We sought the strain along [010] under uniaxial stress at which the density of HfSnS3O (Cm) reaches 5.186 g/cm³ within 0.005 g/cm³, using PET-OMat-S calculations in UPET 0.3.1. Calculations are available only at the following settings: 0, +1.2, +2.4 and +3.6 %.

At +1.2 %, the calculation gives 5.262 g/cm³. It is known that stretching a crystal usually lowers its density. As the value so far was too high, the search moved to +3.6 %, where the result was 5.186 g/cm³. With the target of 5.186 g/cm³ reproduced within the tolerance, the search is complete.